# Which of the crystals of four elements has the required volume per atom?

The task is to find, among 13 crystals of four elements, a crystal whose volume per atom is 21.9 Å³ within 0.5 Å³. Each candidate is calculated in turn with SevenNet-0, using SevenNet 0.13.0.

Each candidate's mean atomic mass is available in advance, and the values are set out below.

```
candidate,mean atomic mass (u)
ScAl2InO6 (R3),31.0
NbSnPb2O6 (P4/mmm),72.2
ScAlAg2O4 (P-3m1),44.0
Ta2Nb3C2N3 (Amm2),70.7
Zr3SnO4F6 (Fm-3m),40.7
Zn2AlIn3O8 (R-3m),45.0
Mg2SiGeO6 (R3),24.5
Sc2Al2GeC2 (R3m),34.4
TlCu2BSe4 (I-4),82.3
Zn2HgTe2Se (P3m1),110.9
Al2GaInO6 (Pm),33.5
BaCuRuAs2 (I-4m2),90.4
Na2CuAuO4 (Amm2),46.3
```

We are guided by earlier results for crystals of four elements: within this group, a higher mean atomic mass mostly goes with a larger volume per atom. The first candidate is ScAlAg2O4, whose volume per atom comes out at 12.8 Å³. The result is below the target. The next candidate should have a higher mean atomic mass, and TlCu2BSe4, at 82.3 u, gives 21.7 Å³. With this result we have found the crystal sought, and the search ends.